### Finding the biaxial strain in the (0001) plane that gives In2Se3 (P6_1) a target volume per atom

For In2Se3 (P6_1), I want the biaxial strain in the (0001) plane that puts the volume per atom at 28.535 Å³, within 0.030 Å³. The runs use PET-MAD-S 1.6+D3(BJ) in UPET 0.3.1. I could only run the calculations at -1, -0.5, 0, +0.5 and +1 %.

Starting at 0 %, I get 28.697 Å³. So far the result is too high, and stretching a crystal usually gives it more volume. I therefore tried -1 % next and got 28.365 Å³.

Drawing a straight line through the last two results, I expect the target at about -0.49 %. At -0.5 %, the nearest setting, I get 28.530 Å³. This result is within the tolerance, which ends the search after three runs.